**Setting the uniaxial strain along z for a given shortest interatomic distance of InSb (zinc blende)**

The question is at which uniaxial strain along z the shortest interatomic distance of InSb (zinc blende) reaches 2.806 Å, within 0.002 Å. It is answered by LDA calculations in the unnamed plane-wave code. Only the settings -1, -0.5, 0, +0.5, +1, +1.5, +2, +2.5 and +3 % can be used for the runs.

First, 0 % is tried. This gives 2.793 Å.

Because stretching a crystal usually moves its atoms apart, a value that is too low indicates on which side the next setting should lie. The setting +0.5 % was taken and yielded 2.797 Å.

The last two runs are joined by a straight line, which meets the target at about +1.62 %. The nearest setting, +1.5 %, gives 2.807 Å.

The target of 2.806 Å is reached within the tolerance. No further settings were tried.